This search runs through 11 crystals that contain cobalt to find a volume per atom of 14.15 Å³, allowing 0.30 Å³. Calculations with LDA in SIESTA are done for one crystal at a time. Listed below is the mean atomic mass, already available, for each candidate.

| candidate | mean atomic mass (u) |
|---|---|
| ZrHfCoP (Pm) | 89.9 |
| Fe2Co3Ni3 (Pmmm) | 58.1 |
| Co2SeS (P3m1) | 57.2 |
| Al2CoIr (Heusler) | 76.3 |
| CoPtIr2Si4 (Pm) | 93.8 |
| CoCuAu4Sn2 (I4mm) | 143.5 |
| MnCoO3 (R-3) | 32.4 |
| CoGe2 (fluorite) | 68.1 |
| Co2WMo (Cmmm) | 99.4 |
| CdCoTe2 (R3m) | 106.6 |
| Co2NiPdSi3Ge (Pm) | 55.0 |

In earlier results for crystals that contain cobalt, the mean atomic mass and the volume per atom mostly rise together: a higher mean atomic mass comes with a larger volume per atom. The search uses this.

For the first candidate, CdCoTe2, the calculated volume per atom is 26.77 Å³. This is too high, so a crystal with a lower mean atomic mass is next: MnCoO3, with 32.4 u. It gives 8.77 Å³. A straight line through the two most recent points reaches the target at a mean atomic mass of roughly 54.6 u. The nearest candidate left is Co2NiPdSi3Ge, at 55.0 u, and its result is 12.35 Å³. The last two results, taken on a straight line, point to a mean atomic mass near 66.4 u. The next candidate is therefore CoGe2, at 68.1 u, which gives 14.29 Å³. This is the crystal sought. The search ends after four runs.